At which share of S replaced by Se does the density of Zn2CdHgS4 (Pm) come to 6.04 g/cm³, within 0.04 g/cm³? The question was answered with PBEsol calculations carried out in the unnamed plane-wave code. Runs are available at 0, 25, 50, 75 and 100 % and at no other settings, which means the setting in question can only be one of these.

The search begins at 100 %, where the result is 6.23 g/cm³. With the first run placed at an extreme setting and its result too high, the remaining choices all lay on one side of it. The search therefore continued with 75 %, and the result there was 6.06 g/cm³. That is close enough to 6.04 g/cm³ to fall within the tolerance, and no further runs were needed.